We seek the pressure at which Si (diamond) has a maximum zone-centre phonon frequency without LO shift of 524.6 cm⁻¹ (tolerance 1.0 cm⁻¹). The maximum zone-centre phonon frequency without LO shift is calculated with PBEsol, using Quantum ESPRESSO 7.5. The available settings are 0, 1.5, 3, 4.5 and 6 GPa. Runs cannot be performed anywhere else.

The first run, at 0 GPa, gives 509.4 cm⁻¹. Since the first run was already at an end of the range and came out too low, all remaining settings lie on one side. 1.5 GPa is next and gives 517.2 cm⁻¹.

Linearly, the target would lie at about 2.9 GPa. The closest setting available is 3 GPa. It gives 524.8 cm⁻¹. This is within the tolerance of the target, so the search ends here.

The following table sets out each run in turn, in the order in which the calculations were made.

| pressure (GPa) | max. phonon at Γ, no LO shift (cm⁻¹) |
|---|---|
| 0 | 509.4 |
| 1.5 | 517.2 |
| 3 | 524.8 |